The search covers 10 crystals that contain silver and seeks a density of 7.7 g/cm³, within 0.3 g/cm³. The density of each candidate is calculated separately with PBEsol in VASP 6.6.1.

The candidates and their known mean atomic mass are listed in the table below.

| candidate | mean atomic mass (u) |
|---|---|
| Ag3Hg3Sn2 (Pmm2) | 145.3 |
| Hf2Ag (Cmcm) | 155.0 |
| Cu2Ag (P-3m1) | 78.3 |
| Co3Ag (Imm2) | 71.2 |
| Al3Cu2AgO6 (C2/m) | 34.3 |
| BaAgAs (P-6m2) | 106.7 |
| Co2Ag (I4/mmm) | 75.2 |
| AlAgAu (R3m) | 110.6 |
| AgRe4 (I4/mmm) | 170.5 |
| Li2Ta3NbAg2O12 (R3) | 52.9 |

Within crystals that contain silver, earlier results link a higher mean atomic mass to a higher density in most cases. The candidates are chosen accordingly.

First, Co2Ag is calculated, giving a density of 9.9 g/cm³. This result is too high, so the next candidate has a lower mean atomic mass: Li2Ta3NbAg2O12, with 52.9 u. It gives 7.7 g/cm³. This is the crystal that was looked for, and the search ends.